Picking a crystal by its substitution energy from lead-doped crystals

In this exercise I search 10 lead-doped crystals for a substitution energy of 6.5 eV, within 0.3 eV, calculating one candidate at a time with PBEsol in VASP 6.6.1.

From earlier calculations I already know the distance to the site's neighbours of every candidate:

```
candidate,crystal structure,defect,mean distance to neighbours (Å)
Sc3InN4,I4/mmm,"Pb-doped, cell of 32 atoms",2.35
ScAlIn2O6,R3,"Pb-doped, cell of 40 atoms",2.31
CaSb2,Cmcm,"Pb-doped, cell of 24 atoms",3.18
AlIn3P4,P-42m,"Pb-doped, −2.4% biaxial strain in the (001) plane, cell of 32 atoms",2.67
ZrMoN2,P-6m2,"Pb-doped, cell of 36 atoms",2.50
Zr2HfCN2,P3m1,"Pb-doped, cell of 24 atoms",2.45
AlPO4,C222_1,"Pb-doped, cell of 24 atoms",2.21
Nb2SnC,P6_3/mmc,"Pb-doped, cell of 32 atoms",3.11
GaSbP6,R3m,"Pb-doped, +2% biaxial strain in the (0001) plane, cell of 32 atoms",2.93
LiAlO2,R-3m,"Pb-doped, −0.75% biaxial strain in the (0001) plane, cell of 28 atoms",2.20
```

To pick candidates, I rely on what earlier results show for lead-doped crystals: those with a larger distance to the site's neighbours mostly have a lower substitution energy.

For Pb-doped ScAlIn2O6, the first candidate, I get a substitution energy of 7.4 eV.

This is too high, so I take a crystal with a larger distance to the site's neighbours next: Pb-doped Zr2HfCN2, whose distance to the site's neighbours is 2.45 Å. It gives 6.7 eV.

This is the crystal I was looking for, so the search ends after two runs.